## The biaxial strain in the (001) plane required for a target mean nearest-neighbour distance of MgZn2 (cubic Laves)

The mean nearest-neighbour distance of MgZn2 (cubic Laves) should reach 2.6791 Å, within 0.0040 Å. The biaxial strain in the (001) plane needed for this is found from PBE calculations in SIESTA 5.4.2. Calculations are available only at the following settings: -3, -2, -1 and 0 %.

The run at −3 % comes first and gives 2.6526 Å. The result is too low, and because stretching a crystal usually moves its atoms apart, the next setting is −2 %. It yields 2.6778 Å. The result meets the target of 2.6791 Å within the tolerance, so no further run is needed. The search took two runs.